The question for InAgAuPd (F-43m) is at which biaxial strain in the (111) plane its volume per atom reaches 16.85 Å³, within 0.03 Å³. We are answering it with LDA calculations in VASP 6.6.1. We can carry out the calculations at -1.5, -0.75, 0, +0.75 and +1.5 %, and at no other settings.

First up is the run at 0 %, which gives 16.54 Å³. So far the result is too low. Since stretching a crystal usually gives it more volume, we moved to +0.75 % next, and that gave 16.70 Å³. A linear estimate from the last two runs points to about +1.45 %. The nearest available setting is +1.5 %, and it gives 16.86 Å³. This is close enough to the target of 16.85 Å³, and we stop after three runs.